Here, 12 crystals of space group R3m are candidates. One of them should have a formation energy of -0.7272 eV/atom, within 0.0400 eV/atom. The candidates are calculated one by one with PET-OMat-S+D3(BJ), using UPET 0.3.1.

The mean atomic mass of each candidate is available beforehand. It is shown here.

```
candidate    mean atomic mass (u)
Ga4As3P                        67
SnSb2Te2Se2                   111
NiBrCl                         58
BiPTe2Se                      115
In2SeS                         85
Ga2In3As5                      86
Sc2AlIn2N5                     42
LiInTe2                        94
NaAgCl2                        50
Sc4Al2GaN7                     29
YBiSe2S                        98
ScInN2                         47
```

For crystals of space group R3m, earlier results indicate that mean atomic mass and formation energy mostly rise together. The candidates are chosen with this in mind. For LiInTe2, taken first, a formation energy of -0.5357 eV/atom is found. This is too high. So a crystal with a lower mean atomic mass is taken next: In2SeS, with 85 u. It gives -0.5398 eV/atom. Too high a value is found. Next comes NiBrCl, whose mean atomic mass is lower, at 58 u. The result is -0.7508 eV/atom. This is the crystal that was looked for, and the search ends.